**Finding the strain along [010] under uniaxial stress that gives Si7GeSn4 (Cm) the wanted transverse strain**

Task: find the strain along [010] under uniaxial stress at which the transverse strain of Si7GeSn4 (Cm) reaches -0.6 %, within 0.1 %. We answer this with PBEsol calculations in VASP. The available settings are -2, -1, +1 and +2 %. No other values can be used.

We start at -2 %. The result is 0.6 %. With -1 % we get 0.3 %. We chose this setting because the last value was too high and a crystal that is stretched in one direction usually shrinks across it. A linear estimate from the last two runs gives about +2.0 %. The nearest setting available is +2 %. There we get -0.6 %. The result is within the tolerance. The search is done.

The next table shows every run described above, in order.

```json
[
  {"strain (%)": -2, "transverse strain (%)": 0.6},
  {"strain (%)": -1, "transverse strain (%)": 0.3},
  {"strain (%)": 2, "transverse strain (%)": -0.6}
]
```